The task is to find, among 10 crystals of space group R-3m, one with a minimum direct gap of 2.60 eV ± 0.10 eV. Candidates are calculated one after another with rev-vdW-DF2 in CP2K.

For each candidate, the table lists the mean nearest-neighbour distance obtained in earlier calculations.

| candidate | mean nearest-neighbour distance (Å) |
|---|---|
| RbLuO2 | 2.3362 |
| SrCN2 | 1.5940 |
| Rb4HgP2 | 3.0128 |
| Bi2S3 | 2.8217 |
| Bi2Se3 | 2.9495 |
| NaScO2 | 2.2075 |
| CdI2 | 3.0389 |
| LuAgO2 | 2.1248 |
| Bi2Te3 | 3.1576 |
| NaInF4 | 2.2056 |

For crystals of space group R-3m, earlier results suggest that the mean nearest-neighbour distance and the minimum direct gap mostly move in opposite directions. Candidates with a larger mean nearest-neighbour distance are therefore expected to have a smaller minimum direct gap.

SrCN2 is calculated first, and its minimum direct gap is 3.95 eV. The value is too high. We move to a larger mean nearest-neighbour distance and take LuAgO2 (2.1248 Å), which gives 2.61 eV. That is within the tolerance, so this is the crystal the search was meant to find.